## Tuning the density of HfTiO4 (P-4m2) by pressure

Here we look for the pressure at which the density of HfTiO4 (P-4m2) equals 7.7 g/cm³, within 0.1 g/cm³, based on r2SCAN calculations in VASP 6.6.1. Runs are available only at the following settings: 0, 3, 6 and 12 GPa.

The first run, at 3 GPa, gives 7.9 g/cm³. At this point the value is too high. We know that pressure raises the density. Following that, the next choice is 0 GPa, and the result is 7.7 g/cm³. The result lies within the tolerance, and the search is finished.